## Crystals of three elements with a given formation energy

Which of 9 crystals of three elements has a formation energy of -1.39 eV/atom, within 0.09 eV/atom? The formation energy is calculated for one candidate at a time with WC in SIESTA. The candidates, with their known mean atomic mass:

```
candidate,mean atomic mass (u)
ScIn3Pt2 (R3m),130
Mg2SeS (P3m1),40
ScIn3O6 (R3),49
SrZnO2 (Cmcm),46
Cu7AgO4 (R-3m),51
Sr3CaO4 (Pm-3m),46
Ga2AsP (R3m),61
Sr2SnO4 (Cmce),51
Ge2Pb5C3 (P3m1),122
```

Candidates are selected according to a trend among crystals of three elements: earlier results show that a higher mean atomic mass mostly goes with a higher formation energy.

The first candidate, ScIn3Pt2, gives a formation energy of -0.64 eV/atom. To lower the result, Ge2Pb5C3, with a lower mean atomic mass of 122 u, is calculated next: 1.12 eV/atom. Against the rule of thumb, Ge2Pb5C3 lies further from the target, a sign that mean atomic mass is not all that counts. To lower the result, Ga2AsP, with a lower mean atomic mass of 61 u, is calculated next: -0.35 eV/atom. Too high, so the search turns to a lower mean atomic mass, choosing Mg2SeS (40 u), which gives -1.36 eV/atom. This crystal meets the criterion, and the search concludes after four runs.